The pressure at which AlInCdTe4 (I-4) has a band gap of 1.75 eV (tolerance 0.01 eV) is determined from a series of HSE06@PBE calculations with GPAW. The crystal structures were relaxed beforehand with PBEsol. Calculations are available only at 0, 1, 2 and 3 GPa.

An initial calculation at 0 GPa gives 1.86 eV. Run 1 was placed at a boundary setting and returned a value above the target. All remaining candidates lie on one side of it. The next run, at 2 GPa, returned 1.66 eV. By a linear estimate from the two latest runs, the target lies at about 1.1 GPa. The run is made at 1 GPa, the nearest possible setting, and gives 1.75 eV. The deviation from the target 1.75 eV is within the tolerance, so the search stops here.